This memo tracks a search over 11 crystals with the spinel structure. Target lattice parameter a: 8.057 Å, within 0.060 Å. Runs use PBEsol in VASP, one crystal at a time.

Candidates and their known mean atomic mass:

| candidate | mean atomic mass (u) |
|---|---|
| ZnCo2S4 | 44 |
| Lu2ZnS4 | 78 |
| LiMn2O4 | 26 |
| Al2CoO4 | 25 |
| LiCo2O4 | 27 |
| MgFe2O4 | 29 |
| TiCu2O4 | 34 |
| AlFe2O4 | 29 |
| ZnFe2O4 | 34 |
| Mn2SiO4 | 29 |
| GeFe2O4 | 35 |

For crystals with the spinel structure, earlier results show a trend: those with a higher mean atomic mass mostly have a larger lattice parameter a. The search uses this. Run 1 is Lu2ZnS4. The lattice parameter a comes out at 10.683 Å. The result is above target. We move to a lower mean atomic mass and pick MgFe2O4 (29 u). Result: 8.389 Å. Too high. Next is a crystal with a lower mean atomic mass: LiMn2O4, at 26 u. It gives 8.054 Å. The target was 8.057 Å. This crystal meets it, so the search stops.